To find the crystal among 11 films that contain zinc whose ionisation energy is 6.7 eV, within 0.1 eV, the candidates were calculated one by one with VASP at the r2SCAN level. Earlier calculations provide the mean nearest-neighbour distance of all the candidates, and these values are collected in the following table.

| candidate | crystal structure | film | mean nearest-neighbour distance (Å) |
|---|---|---|---|
| Zn3Se2S(100) | Cmc2_1 | 17.6 Å | 2.3616 |
| Zn3SeS2(010) | Imm2 | 17.3 Å | 2.3240 |
| Zn2AgBO4(100) | I-42m | 7.1 Å | 1.6997 |
| Zn3TeSeS(100) | Imm2 | 8.1 Å | 2.3862 |
| Zn2CdO3(110) | I4/mmm | 4.5 Å | 2.1224 |
| InGaZnO4(11-20) | R3m | 6.6 Å | 1.9374 |
| V2Zn2O7(110) | C2/m | 5.0 Å | 1.7677 |
| ZnGeN2(11-20) | R3m | 9.6 Å | 1.8467 |
| ZnCd4Te5(11-20) | R3m | 4.5 Å | 2.7084 |
| Mg3Zn2CdTe6(10-10) | P31m | 6.7 Å | 2.6580 |
| NaZnSb(100) | P4/nmm | 8.8 Å | 2.8200 |

The choice of candidates was guided by earlier results for films that contain zinc, which show that those with a larger mean nearest-neighbour distance mostly have a lower ionisation energy. The search begins with Zn3TeSeS(100), for which the calculation gives 5.5 eV. This is too low, so the next candidate should have a smaller mean nearest-neighbour distance: InGaZnO4(11-20), with a mean nearest-neighbour distance of 1.9374 Å, which gives 6.5 eV. According to a straight line through the last two results, a mean nearest-neighbour distance of about 1.8476 Å should meet the target. The closest of the remaining crystals is ZnGeN2(11-20), with 1.8467 Å, which gives 5.4 eV. Against the rule of thumb, ZnGeN2(11-20) moved the result further from the target, which shows that the mean nearest-neighbour distance alone does not decide the outcome, and the search goes on. Because the last result is too low, Zn2AgBO4(100) was taken next, as its mean nearest-neighbour distance of 1.6997 Å is smaller, and the calculation gives 6.7 eV. This value is sufficiently close to the target, so this crystal is the one the search was aiming for.